The search covers 8 crystals that contain oxygen. Its aim is a volume per atom of 14.93 Å³, within 0.20 Å³. Each step is one calculation with SevenNet-l3i5 in SevenNet 0.13.0. The following table lists each candidate with its mean atomic mass.

```
candidate           mean atomic mass (u)
Ba2YTaO6 (Fm-3m)                    64.1
TiSiO4 (I4_1md)                     23.3
SrIrPb2O6 (Fm-3m)                   79.0
Ba2Sb2O5 (P2_1/c)                   66.5
CuScO2 (P6_3/mmc)                   35.1
CrW3O12 (P4/mmm)                    49.7
Hf2SnO6 (P-3m1)                     63.5
Ca2TaBiO6 (P2_1/c)                  56.6
```

For crystals that contain oxygen, the mean atomic mass and the volume per atom tend to rise together. A higher mean atomic mass usually means a larger volume per atom. The search uses this pattern.

1. Candidate one is Hf2SnO6. The calculated value is 11.10 Å³.
2. The target is higher. Hence Ba2Sb2O5 is tried, whose mean atomic mass is higher at 66.5 u. Its value is 18.97 Å³.
3. This is above the target. The next candidate should have a lower mean atomic mass. The choice is Ba2YTaO6 (64.1 u), which gives 15.59 Å³.

The search ends without a match. The results so far and the rule that guided the search place the wanted mean atomic mass between 63.5 u and 64.1 u. No untried candidate has a mean atomic mass in that range. The closest result was that of Ba2YTaO6, at 15.59 Å³.